We search among 9 crystals that contain zinc for one whose longitudinal speed of sound equals 4.99 km/s to within 0.06 km/s. Each candidate is calculated in turn, using Stillinger-Weber in LAMMPS. Earlier calculations give the mean nearest-neighbour distance of each candidate, and these values are listed in the table below.

```
candidate     structure  mean nearest-neighbour distance (Å)
Zn3CdS4           P-43m                                2.376
CdZnS2           Pmc2_1                                2.391
Zn2HgTe3             P1                                2.740
ZnCd3TeSeS2          Pm                                2.520
ZnCdHg3Te4Se         Cm                                2.674
Zn4CdTe4Se         Imm2                                2.588
Zn2CdTe2Se           Cm                                2.560
Zn3Cd3Te5Se        P3m1                                2.654
Zn4Hg2Te3Se3       P3m1                                2.542
```

The choice of candidates is guided by what earlier results show for crystals that contain zinc, namely that those with a larger mean nearest-neighbour distance mostly have a lower longitudinal speed of sound.

Our first calculation is for ZnCdHg3Te4Se, and it returns a longitudinal speed of sound of 3.10 km/s. Being below the target, the result points toward a smaller mean nearest-neighbour distance, so we calculate Zn3CdS4 (2.376 Å) and find 5.56 km/s. Being above the target, the result points toward a larger mean nearest-neighbour distance, so we calculate ZnCd3TeSeS2 (2.520 Å) and find 4.40 km/s. The result falls short of the target. We therefore choose CdZnS2, with its smaller mean nearest-neighbour distance of 2.391 Å, and the calculation gives 5.01 km/s. CdZnS2 meets the target with 5.01 km/s, after four runs in all.